Our question: at what strain along [001] under uniaxial stress does the density of WMoO6 (Imma) reach 5.542 g/cm³, within 0.007 g/cm³? We answer it with PET-OMAD-S calculations in UPET. We can only run the calculation at a fixed set of settings. These are 0, +1.2, +2.4 and +3.6 %.

The first run is at 0 %. It gives 5.593 g/cm³.

Physics tells us that stretching a crystal usually lowers its density. The value is too high, so we step to +2.4 %. The result is 5.500 g/cm³.

A linear estimate from the last two runs puts the target near +1.3 %. We take the closest setting we have, +1.2 %. The result is 5.545 g/cm³.

Target met. At +1.2 % the result is 5.545 g/cm³. The search took three runs in all.

Below, each run appears once, in the order in which it was made.

| strain (%) | density (g/cm³) |
|---|---|
| 0 | 5.593 |
| 2.4 | 5.500 |
| 1.2 | 5.545 |